Among 14 films with (110) faces, a crystal with a maximum atomic spin moment of 3.055 μB, within 0.100 μB, was sought. Candidates were calculated one after another with PBEsol in GPAW 26.7.0. The following table gives the mean nearest-neighbour distance of the candidates, as found in earlier calculations.

```
candidate       crystal structure                     film  mean nearest-neighbour distance (Å)
AlCo2Cu2(110)                Imm2                    8.3 Å                               2.4234
FeCo(110)               CsCl type                    9.9 Å                               2.3969
Fe2NiPt(110)                 Pmmm                    8.5 Å                               2.4809
MnAl(110)                  P4/mmm                   15.5 Å                               2.5692
Fe3Co2Ni(110)              P4/mmm                    8.0 Å                               2.3817
FePt(110)                  P4/mmm                    9.5 Å                               2.6225
CoAg(110)                  P4/nmm                    5.8 Å                               2.4775
Sc2TiN3(110)                    –  10 Å, Ti at the surface                               2.0789
V2MnCo(110)                P4/mmm                    8.1 Å                               2.3811
Ga2Fe3Ru3(110)                  –   8 Å, Ru at the surface                               2.4901
FeRh(110)               CsCl type                    6.3 Å                               2.5386
MnAlAu2(110)              Heusler                    6.7 Å                               2.7141
Fe3Sn(110)                  Fm-3m                    4.2 Å                               2.4672
MnAu2(110)                 I4/mmm                    4.7 Å                               2.7355
```

In earlier results for films with (110) faces, those with a larger mean nearest-neighbour distance had mostly shown a larger maximum atomic spin moment. The candidates were selected on this basis. The first candidate was V2MnCo(110), with a maximum atomic spin moment of 0.834 μB. Since the value was below the target, the search moved to a larger mean nearest-neighbour distance with MnAu2(110), at 2.7355 Å, which gave 3.925 μB. A linear estimate through the last two results suggested a mean nearest-neighbour distance near 2.6357 Å. The nearest remaining candidate, FePt(110) at 2.6225 Å, yielded 3.021 μB. With this result, the crystal that had been sought was found after three runs.